Target: a band gap of 0.762 eV, tolerance 0.100 eV, among 12 films that contain scandium. The calculations use PBEsol in VASP and treat one candidate at a time.

From earlier calculations, the candidates have the following mean nearest-neighbour distances:

| candidate | crystal structure | film | mean nearest-neighbour distance (Å) |
|---|---|---|---|
| ScAl2InN4(110) | Imma | 10.8 Å | 2.0800 |
| Sc3Al2N5(100) | C2/m | 17.7 Å | 2.0324 |
| ScTaFeRu(110) | P4mm | 4.4 Å | 2.4588 |
| ScSe(001) | – | 8 Å, Sc at the surface | 2.6103 |
| LiSc2Pt(110) | Heusler | 4.6 Å | 2.6758 |
| YSc2In3N6(100) | C2/m | 13.9 Å | 2.2618 |
| Sc2InNi2(100) | – | 7 Å, Ni at the surface | 2.5412 |
| ScAl2InO6(10-10) | P-3m1 | 5.6 Å | 1.8867 |
| ScAlInN3(11-20) | P3m1 | 9.4 Å | 2.0548 |
| Sc2InN3(10-10) | P-3m1 | 11.1 Å | 2.1218 |
| ScAlCdAg(110) | F-43m | 7.0 Å | 2.8231 |
| ScAl2GaO6(10-10) | P-3m1 | 8.2 Å | 1.8610 |

Among films that contain scandium, earlier results show that a larger mean nearest-neighbour distance mostly goes with a smaller band gap. This guides the choice.

1. For ScAl2GaO6(10-10), the first candidate, the calculation gives 2.415 eV.
2. The result exceeds the target. We move to a larger mean nearest-neighbour distance and pick ScTaFeRu(110) (2.4588 Å), which gives 0.000 eV.
3. A linear estimate points to a mean nearest-neighbour distance of roughly 2.2702 Å. The closest remaining candidate is YSc2In3N6(100), with 2.2618 Å. It yields 1.386 eV.

The search ends without a match. The results so far and the search rule place the wanted crystal at a mean nearest-neighbour distance between 2.2618 Å and 2.4588 Å, but no untried candidate falls in that range. The closest result is that of YSc2In3N6(100), at 1.386 eV.